Among 11 crystals that contain lithium, the aim was to find one with an effective hole mass of 1.954 mₑ within 0.100 mₑ. The effective hole mass was calculated for one candidate at a time with r2SCAN in VASP. Earlier calculations had given the band gap of every candidate. These values are collected in the following table.

```
candidate    structure  band gap (eV)
Li6VBr8          Fm-3m            2.4
NaLiTaNbSe6         Cm            1.1
LiYSeO            P3m1            1.8
LiHF2             R-3m            9.2
Li6BiSb           R-3m            1.0
Li2CrO4           Cmcm            2.5
NaLiNb2Se6        Amm2            1.0
Li2SnTe3            Cc            1.3
Li2ScBiS4         C2/m            1.9
Li8Te3O          Pm-3m            2.0
Li2AgSbBr6       Fm-3m            1.0
```

Earlier results for crystals that contain lithium showed that those with a larger band gap mostly had a larger effective hole mass. This guided the choice of candidates.

For LiHF2, the first crystal calculated, the result was 3.762 mₑ. The value was above the target. A crystal with a smaller band gap, Li2CrO4 at 2.5 eV, was calculated next and yielded 1.932 mₑ. This crystal was therefore the one sought, and the search ended.